Selection among crystals that contain cadmium by formation energy

Candidates are calculated one after another until one has a formation energy of −0.5618 eV/atom, within 0.0400 eV/atom. The pool holds 15 crystals that contain cadmium. The method is r2SCAN in GPAW 26.7.0. For each candidate, the mean atomic mass is known in advance:

```
candidate     structure  mean atomic mass (u)
ZnCd3Te2SeS          Pm                 96.11
Zn2Cd2TeS3         Pmmm                 72.42
Cd4Pb2Se3S3        P3m1                 99.76
CsCdHCO3          P-6m2                 43.76
MgCdTe2            P3m1                 97.98
CaCd2P2           P-3m1                 65.37
CsRbCd2Br6        Fm-3m                 92.26
CdHg2Te3           P3m1                149.40
Mg3CdSe4             Cm                 62.65
Cd2Pb3Te2Se3       C2/m                133.85
Ga2CdPbAs4        I-42m                 94.84
CdPbTe2            P3m1                143.70
ZnCd3Se4           P2_1                 89.81
Cd4TeSe2S          P3m1                 95.91
Cd4TeSeS2            Cm                 90.04
```

Among crystals that contain cadmium, a higher mean atomic mass mostly goes with a higher formation energy. This rule comes from earlier results. It is used to pick the next candidate.

1. For ZnCd3Te2SeS, the first candidate, the formation energy is −0.6082 eV/atom.
2. The value is too low. The search moves to a higher mean atomic mass. For Cd4Pb2Se3S3, with 99.76 u, the result is −0.6492 eV/atom.
3. The step to Cd4Pb2Se3S3 went the wrong way. The rule of thumb does not always hold. The mean atomic mass is one factor among others. A result that is too low calls for a higher mean atomic mass. The candidate CdPbTe2 has 143.70 u. It yields −0.3978 eV/atom.
4. The target is lower. Hence Cd2Pb3Te2Se3 is tried, whose mean atomic mass is lower at 133.85 u. Its value is −0.5533 eV/atom.

This result meets the target of −0.5618 eV/atom. The search ends with this crystal.